A volume per atom of 32.33 Å³, within 0.60 Å³, is wanted from one of 8 crystals that contain germanium. Calculations with RPBE in GPAW test the candidates one after another. The mean atomic mass of every candidate is known in advance. It is listed below.

```
candidate  structure  mean atomic mass (u)
GeO2          rutile                 34.88
Ge4Te3S        Pm-3m                 88.17
Si3Ge           P3m1                 39.22
PdRuGe2       Pmn2_1                 88.19
MoGe2           Pnma                 80.40
Ge2SnPb        P-4m2                117.79
Si4GeC          P3m1                 32.83
SiGe3O8         Immm                 31.16
```

Among crystals that contain germanium, those with a higher mean atomic mass mostly have a larger volume per atom, according to earlier results. The search follows this.

The first candidate is MoGe2. Its volume per atom comes out as 16.26 Å³. The value is too low. Next comes Ge2SnPb, whose mean atomic mass is higher, at 117.79 u. It gives 32.56 Å³. So this crystal is the one. The search took two runs.